**Finding a chosen maximum atomic spin moment among crystals that contain antimony**

Using VASP 6.6.1 with PBE+U, candidates among 11 crystals that contain antimony are calculated one by one until one has a maximum atomic spin moment of 3.7 μB, within 0.2 μB.

Listed here: volume per atom for every candidate, taken from earlier calculations.

| candidate | structure | volume per atom (Å³) |
|---|---|---|
| Mn3SbF12 | Im-3m | 16.9 |
| EuAgSbS3 | P2_1/c | 25.4 |
| EuPd2Sb2 | P4/nmm | 23.7 |
| Na3Fe2SbO6 | C2/m | 11.9 |
| TaVSb2O8 | P-1 | 14.3 |
| Sr2FeSb2O6 | I4/mmm | 15.1 |
| Cs4FeSbO5 | Cm | 29.4 |
| Gd2ZnSb2 | Ibam | 27.3 |
| Fe2PbSb3O8 | Ama2 | 16.4 |
| Na3Ni2SbO6 | C2/m | 11.2 |
| LiCrSbO4 | P4_322 | 11.8 |

Choice of candidate uses a trend from earlier results: among crystals that contain antimony, those with a larger volume per atom mostly have a larger maximum atomic spin moment.

Run 1 is Na3Ni2SbO6. Result: 1.8 μB. The result lies below the target. The next candidate therefore has a larger volume per atom: Mn3SbF12, at 16.9 Å³, which gives 4.5 μB. Linear estimate: target at a volume per atom near 15.2 Å³. Of the remaining candidates, Sr2FeSb2O6 at 15.1 Å³ comes closest. Result: 4.2 μB. Drawing a straight line through the two latest points gives a volume per atom of roughly 12.1 Å³. Na3Fe2SbO6, with 11.9 Å³, is nearest and yields 3.7 μB. That matches. Search done after four runs.